Reaching a chosen lattice parameter a in WMoSe4 (single layer) by adjusting share of Se replaced by Te

At which share of Se replaced by Te does the lattice parameter a of WMoSe4 (single layer) reach 3.448 Å, within 0.010 Å? To answer this, calculations with MACE-MPA-0+D3(BJ) in MACE are run at several settings. A run is possible at each of 0, 25, 50, 75 and 100 %, and these are the only settings we can use.

A first calculation at 0 % returns 3.279 Å. An extreme setting was used for the first run, and the value it produced is too low. This leaves settings on one side only, and the natural next step is 50 %. That run gives 3.360 Å. The last step went the right way but not far enough, so the next run is at 75 %, further on. It gives 3.419 Å. The previous step moved toward the target without reaching it. We therefore continue to 100 %, where the result is 3.479 Å. In the end, no setting qualifies. The target of 3.448 Å falls between the results for the adjacent settings 75 % and 100 %, and both lie outside the tolerance. The closest result belongs to 75 %, namely 3.419 Å, and linear interpolation between the two indicates that the target would be met at about 87 %.

The following table brings together all of these runs and keeps them in the order in which they were made.

```
share replaced (%)  a (Å)
0                   3.279
50                  3.360
75                  3.419
100                 3.479
```